# Screening of nitrogen vacancies by defect formation energy

A defect formation energy of 2.32 eV, within 0.10 eV, is the target of this search among 11 nitrogen vacancies. For each candidate, the defect formation energy is obtained from a separate PET-OMAD-S calculation in UPET 0.3.1.

For each candidate, the outward shift of the neighbours obtained in earlier calculations is shown below.

| candidate | crystal structure | defect | mean outward shift of neighbours (Å) |
|---|---|---|---|
| Ta2Nb2CN3 | P3m1 | N vacancy (site 1 of 3), cell of 31 atoms | −0.02 |
| TaNbCN | P3m1 | N vacancy (next to 6 Nb), cell of 31 atoms | −0.05 |
| ScN | I4/mmm | N vacancy, −3% biaxial strain in the (001) plane, cell of 31 atoms | 0.07 |
| Si2GeN4 | Imma | N vacancy (next to 2 Ge and 2 Si), cell of 27 atoms | 0.00 |
| Al2PN | R-3m | N vacancy, cell of 27 atoms | −0.06 |
| AlInSbN | P3m1 | N vacancy, cell of 35 atoms | −0.77 |
| Ti4Al2CN | P-3m1 | N vacancy, cell of 31 atoms | 0.05 |
| Hf2Ti3CN4 | R-3m | N vacancy (next to 6 Ti), cell of 39 atoms | 0.08 |
| Hf5CN4 | R-3m | N vacancy (site 2 of 2), cell of 29 atoms | 0.04 |
| ZrHf4N5 | I4/m | N vacancy (next to 4 Hf and 2 Zr), cell of 29 atoms | 0.02 |
| AlGaAsN | R3m | N vacancy, cell of 27 atoms | −0.19 |

Candidates are selected using a trend found in earlier results for nitrogen vacancies: those with a larger outward shift of the neighbours mostly have a higher defect formation energy. The calculation of the N vacancy in ScN is carried out first and gives 3.87 eV. This result is above the target, so a crystal with a smaller outward shift of the neighbours is taken next: the N vacancy in AlGaAsN, whose outward shift of the neighbours is −0.19 Å. It gives 1.39 eV. A linear estimate from the last two results places the target near an outward shift of the neighbours of −0.09 Å. The closest remaining candidate is the N vacancy in Al2PN, at −0.06 Å, which yields 3.30 eV. The search was concluded without a match after three runs. Based on the results obtained and the rule used to guide the search, the sought crystal is expected to have an outward shift of the neighbours between −0.19 Å and −0.06 Å, but none of the untried candidates falls within this range. The closest result was obtained for the N vacancy in AlGaAsN, with 1.39 eV.